## Share of Si replaced by Ge needed for NaGaSi2O6 (C2/c) to reach a target band gap

Calculations with PBE in GPAW were run to find the share of Si replaced by Ge that brought the band gap of NaGaSi2O6 (C2/c) to 3.29 eV within 0.07 eV. Structural relaxation had been done separately, with PBEsol. Runs were possible only at 0, 25, 50, 75 and 100 %.

The search started at 50 %, which gave 3.52 eV.
The result exceeded the target, and a single run did not show which way to go. A second run at 0 % gave 4.35 eV.
A straight line through the last two runs reached the target at about 64 %. The nearest available setting was 75 %, which gave 3.17 eV.
Although 3.29 eV fell between the results for 50 % and 75 %, neither was within the tolerance, and these two settings were adjacent. The closest run was 75 %, which gave 3.17 eV. By linear interpolation, the target corresponded to about 66 %.

All runs from the steps above were collected in the table below, earliest first.

```
share replaced (%)  band gap (eV)
50                           3.52
0                            4.35
75                           3.17
```